**Search of crystals that contain aluminium for a given volume per atom**

Which of 11 crystals that contain aluminium has a volume per atom of 17.738 Å³, within 0.300 Å³? Candidates are calculated one by one with revPBE in Quantum ESPRESSO. Mean atomic mass is already known for all candidates:

```
candidate	structure	mean atomic mass (u)
Ba2TaAlO6	P4/mmm	57.9
AlInO3	R32	38.0
NbAl2	P6/mmm	49.0
ZnAl2O4	spinel	26.2
Zr3Al	Cu3Au type	75.2
NbAlC	P4/nmm	44.0
AlRu	CsCl type	64.0
AlPt3	Cu3Au type	153.1
TiAlMoC	P-3m1	45.7
AlGaO3	R32	28.9
AlCu	R-3m	45.3
```

Guide for the selection: in earlier results for crystals that contain aluminium, mean atomic masses and volumes per atom mostly rise together.

First candidate: AlInO3. Volume per atom: 11.033 Å³. Result too low. Next candidate Zr3Al, mean atomic mass 75.2 u, higher than before. Result 21.316 Å³. Linear estimate: mean atomic mass near 62.3 u. AlRu, at 64.0 u, is nearest among those left and gives 13.700 Å³. Search closed without a match. From the results so far and the selection rule, the wanted crystal should have a mean atomic mass between 64.0 u and 75.2 u, but none of the untried candidates falls in that range. Closest result: 21.316 Å³ for Zr3Al.